This section seeks, among 9 crystals of space group Cc, a crystal whose minimum direct gap equals 2.974 eV to within 0.080 eV, with each candidate calculated in turn using PBEsol as implemented in Quantum ESPRESSO 7.5. The mean nearest-neighbour distance of each candidate, known from earlier calculations, is listed in the following table.

```
candidate  mean nearest-neighbour distance (Å)
SiSe2                                    2.290
Au2GeS3                                  2.282
BaSeS                                    2.578
AsNO                                     1.768
Ti2N2O                                   1.877
AlIn2P3                                  2.423
GaAuO3                                   1.946
SiS2                                     2.136
SiO2                                     1.616
```

Among crystals of space group Cc, a larger mean nearest-neighbour distance has mostly gone together with a smaller minimum direct gap in earlier results, which provides a guide for the search.

The first candidate is SiSe2, and its minimum direct gap is calculated to be 1.956 eV. This falls short of the target, and the search therefore turns to a crystal with a smaller mean nearest-neighbour distance, namely GaAuO3 (1.946 Å). Its result is 1.379 eV. Contrary to what the rule of thumb suggests, the value for GaAuO3 lies further from the target, and the mean nearest-neighbour distance clearly does not account for everything. The search proceeds nonetheless. Because the value is below the target, SiO2 is tried next, since its mean nearest-neighbour distance of 1.616 Å is smaller. It returns 5.621 eV. A linear estimate based on the last two results suggests a mean nearest-neighbour distance of about 1.822 Å. Of the remaining crystals, AsNO (1.768 Å) lies nearest to this, and its result is 3.023 eV. This crystal is therefore the one that was sought, and the search ends here.